Which of 11 crystals that contain hafnium reaches a band gap of 0.368 eV? A deviation of up to 0.090 eV is accepted. The candidates are calculated one after the other, using r2SCAN in VASP. The following table gives each candidate with its mean atomic mass, known beforehand.

| candidate | structure | mean atomic mass (u) |
|---|---|---|
| HfN | zinc blende | 96.25 |
| ZrHfTi4N6 | C2/m | 45.44 |
| Ba4ZrHfTi2O12 | I4/mmm | 55.34 |
| Zr2HfTiS2O6 | C2 | 47.41 |
| HfSn3Se4S4 | R-3m | 81.56 |
| HfSi7C8 | Pm | 29.45 |
| HfTaB2 | P4/mmm | 95.27 |
| HfTi2SiO8 | Immm | 35.86 |
| Hf8Al4CN3 | P-3m1 | 99.37 |
| Ca2ZrHfO6 | Fm-3m | 44.59 |
| HfTa5C6 | P-3m1 | 96.28 |

The choice of candidates relies on earlier results for crystals that contain hafnium. There, the band gap mostly falls as the mean atomic mass rises. Those with a higher mean atomic mass mostly have a smaller band gap.

The first calculation is for HfTi2SiO8. The result is 2.308 eV.

Too high. The next pick is HfSn3Se4S4, whose mean atomic mass is higher, at 81.56 u. It gives 0.408 eV.

This crystal matches the target of 0.368 eV. The search is complete after two runs.